**Selection among crystals of space group R3m that contain sulfur by elastic constant C33**

The question is which of 9 crystals of space group R3m that contain sulfur has an elastic constant C33 of 129.1 GPa, within 2.0 GPa. The elastic constant C33 is calculated for one candidate at a time with Stillinger-Weber in LAMMPS. Values of the mean nearest-neighbour distance are available for every candidate from prior calculations. They are given in the table.

| candidate | mean nearest-neighbour distance (Å) |
|---|---|
| Cd3HgTe3S | 2.66 |
| Zn5Cd2S7 | 2.36 |
| Hg7Se3S4 | 2.56 |
| Zn7Se2S5 | 2.36 |
| Zn3CdSe2S2 | 2.40 |
| Hg5Se4S | 2.60 |
| Zn3Cd2TeS4 | 2.43 |
| Zn2Hg2TeSe2S | 2.51 |
| Zn5Te3S2 | 2.47 |

Within crystals of space group R3m that contain sulfur, those with a larger mean nearest-neighbour distance have in earlier results mostly shown a lower elastic constant C33. The next candidate is chosen with this in mind.

The first calculation, for Zn5Te3S2, yields an elastic constant C33 of 116.8 GPa.

The value lies below the target. Choosing a smaller mean nearest-neighbour distance, the next candidate is Zn3CdSe2S2 at 2.40 Å, giving 126.7 GPa.

This is too low, so a crystal with a smaller mean nearest-neighbour distance is taken next: Zn5Cd2S7, with a mean nearest-neighbour distance of 2.36 Å. It gives 130.5 GPa.

This is the crystal that was looked for, and the search stops here.